## Matching a target effective electron mass within a set of crystals that contain beryllium

We searched 10 crystals that contain beryllium for an effective electron mass of 0.428 mₑ (within 0.020 mₑ). The effective electron mass of each candidate was computed in turn with LDA in SIESTA. We start from the band gap values of the candidates, which earlier calculations have already provided.

| candidate | band gap (eV) |
|---|---|
| MgBeO2 (P3m1) | 4.65 |
| Be2PI (P3m1) | 1.36 |
| ZnBeS2 (P-6m2) | 1.80 |
| BeCd2Se3 (P3m1) | 1.00 |
| Mg2ZnBeTe4 (R3m) | 1.92 |
| BeCd2HgTe4 (Pmm2) | 0.72 |
| BeCd2HgSe4 (Pmm2) | 0.46 |
| MgBe3O4 (Pm) | 5.63 |
| BeAlGaO4 (P2_1/m) | 3.63 |
| Mg3BeHg3S7 (R3m) | 0.66 |

Earlier work on crystals that contain beryllium shows that their band gap and effective electron mass mostly rise together: a larger band gap tends to mean a larger effective electron mass. This informs our choice.

We begin with BeCd2HgTe4, whose effective electron mass comes out at 0.073 mₑ.

Since the value is too low, the next candidate should have a larger band gap. We chose BeAlGaO4, with 3.63 eV, and found 0.421 mₑ.

The result falls within the tolerance, so this is the crystal the search was after.